Using PBE in VASP, we will search for the biaxial strain in the (001) plane at which the density of TaNbAsP (Pmm2) comes to 9.463 g/cm³, allowing a deviation of 0.020 g/cm³. You cannot pick any value you like here. Runs are possible at -1.5, -0.75, 0, +0.75 and +1.5 %, and at no other settings.

Starting at -1.5 %, the result is 9.533 g/cm³. So far the value is too high. Since stretching a crystal usually lowers its density, the next setting should lie on the side this points to, so we try -0.75 %. It gives 9.462 g/cm³. With 9.462 g/cm³ at -0.75 %, we have reached the target. The search took two runs.